Adjusting the thickness of a film with (0001) faces to reach a target density of states near the Fermi level in Lu (hcp)

Here it is shown how the thickness of a film with (0001) faces can be found at which the density of states near the Fermi level of Lu (hcp) equals 2.348 states/eV per atom to within 0.040 states/eV per atom. Each run is a calculation with PBE in VASP. It should be kept in mind that runs are possible at 5.5, 10.9, 16.4 and 21.9 Å and at no other settings.

At 5.5 Å, the first run gives 2.780 states/eV per atom. A value that is too high was found at the first setting, which lies at the edge of the available range. All remaining candidates are on one side of it. 16.4 Å is therefore chosen, and the result is 2.186 states/eV per atom. The target lies between the results at 5.5 Å and 16.4 Å, so the next run is made at 10.9 Å, between the two. It gives 2.337 states/eV per atom. The result is close enough to the target, 2.348 states/eV per atom, and no further runs are needed. In total, three runs were made.